### The mean nearest-neighbour distance of In2Ni3Sb2 (Cm) as a function of thickness of a film with (010) faces

The question is this. At which thickness of a film with (010) faces does the mean nearest-neighbour distance of In2Ni3Sb2 (Cm) reach 2.568 Å, within 0.002 Å? We answer it with calculations using MACE-MPA-0 in MACE. The available settings are limited to 4.1, 6.1, 8.1 and 10.2 Å. Other settings cannot be computed.

The search begins at 8.1 Å, and this run gives 2.560 Å.

That is too low. One run does not show which way to go, so a second run follows at 10.2 Å. It gives 2.569 Å.

That value is near enough to the target, so we stop after two runs.